Screening crystals of space group Pmm2 that contain palladium for a chosen maximum zone-centre phonon frequency without LO shift

The target is a maximum zone-centre phonon frequency without LO shift of 270 cm⁻¹, within 5 cm⁻¹. The candidates are 11 crystals of space group Pmm2 that contain palladium. Each run uses PET-OMat-S in UPET 0.3.1 on one candidate.

The table shows the mean nearest-neighbour distance for each candidate. These values were obtained in earlier calculations.

```
candidate   mean nearest-neighbour distance (Å)
MnFe2Pd8Pt                                 2.73
Cu5PdSn2                                   2.66
In4Ni6CuPd                                 2.52
NiPdPtRu3                                  2.57
Li3Al2Pd3                                  2.65
Co3NiPdPt                                  2.50
FeNi2Pd                                    2.53
Ag5PdSn2                                   2.89
Au5PdSn2                                   2.88
MnCo2Ni4Pd                                 2.51
In4Ni6AgPd                                 2.56
```

Within crystals of space group Pmm2 that contain palladium, the maximum zone-centre phonon frequency without LO shift is mostly lower where the mean nearest-neighbour distance is larger. This rule from earlier results directs the search.

1. Candidate 1 is Cu5PdSn2, with a maximum zone-centre phonon frequency without LO shift of 207 cm⁻¹.
2. This result is too low. A crystal with a smaller mean nearest-neighbour distance is therefore next. This is In4Ni6AgPd, with a mean nearest-neighbour distance of 2.56 Å. It gives 252 cm⁻¹.
3. By a straight line through the last two points, the target lies near a mean nearest-neighbour distance of 2.52 Å. Of the candidates left, In4Ni6CuPd is closest, with 2.52 Å. It yields 269 cm⁻¹.

This value is close enough to the target. No further crystal is checked.